Among 11 crystals that contain antimony, one with an electronic permittivity of 2.1 to within 0.2 is sought. Candidates are calculated one after another, using r2SCAN in the unnamed plane-wave code.

The table below lists the minimum direct gap of each candidate, taken from earlier calculations.

```
candidate,structure,minimum direct gap (eV)
PbSb2O6,P-31m,2.997
ScAlSb2O6,R3m,3.766
CaSb2O6,P-31m,4.013
AlSb,zinc blende,2.033
RbSbF6,R-3,6.283
Ba2YSbO6,Fm-3m,4.759
Na3SbSe4,I-43m,1.439
Sr2Sb2S3O2,C2/m,1.437
Ag3SbS3,R3c,1.742
NbIn2SbO8,Cm,2.791
Ba2LuSbO6,Fm-3m,4.400
```

Among crystals that contain antimony, a larger minimum direct gap has in earlier results mostly gone with a lower electronic permittivity, and the choice is made accordingly. CaSb2O6 is calculated first. Its electronic permittivity is 3.4. This is above the target, so a crystal with a larger minimum direct gap is taken next: Ba2YSbO6, with a minimum direct gap of 4.759 eV. It gives 4.0. The result for Ba2YSbO6 moved away from the target, contrary to the rule of thumb, so the minimum direct gap alone does not determine the outcome. The search continues. Since the value exceeds the target, the search moves to a larger minimum direct gap and takes RbSbF6 (6.283 eV). Its result is 2.0. This meets the target within the tolerance, and the crystal sought is thus identified.